# Selecting among crystals of two elements by their Young's modulus

The aim is to find, among 13 crystals of two elements, a crystal whose Young's modulus is 135.8 GPa to within 10.0 GPa. Candidates were calculated one after another using AM05 in Quantum ESPRESSO.

The following table lists the volume per atom of each candidate, taken from earlier calculations.

```
candidate     structure  volume per atom (Å³)
ScSb          rock salt                  24.4
AlCo          CsCl type                  11.2
InN           rock salt                  12.6
AlNi          CsCl type                  11.7
CdO         zinc blende                  16.4
HfN           rock salt                  11.4
ScN           rock salt                  11.2
InP         zinc blende                  25.6
TiO2           fluorite                   9.1
CdO           rock salt                  13.1
GaP         zinc blende                  20.3
Ir2P       antifluorite                  14.0
LiAg          CsCl type                  15.1
```

Within crystals of two elements, the volume per atom and the Young's modulus have mostly moved in opposite directions in earlier results, those with a larger volume per atom having a lower Young's modulus. The next candidate is chosen accordingly. The value obtained for ScSb, the starting candidate, is 94.7 GPa. As the result falls short of the target, the search moves to a smaller volume per atom. The next candidate, GaP (20.3 Å³), yields 130.7 GPa. This is the crystal that was looked for, and the search concludes after two runs.